Finding the thickness of a film with (11-20) faces that gives NiPd (R-3m) a chosen mean nearest-neighbour distance

We want the mean nearest-neighbour distance of NiPd (R-3m) at 2.5215 Å, within 0.0007 Å. Calculations with PET-OMat-S in UPET tell us which thickness of a film with (11-20) faces achieves this. We restrict the search to 4, 5.4, 6.7 and 8.1 Å, since these are the only settings at which a run is possible.

A first calculation at 5.4 Å gives 2.4998 Å.
The value lies below the target. A single run gives no direction, so we add a second run at 8.1 Å, which gives 2.5216 Å.
That value lies close enough to the target, 2.5215 Å, and we stop after two runs.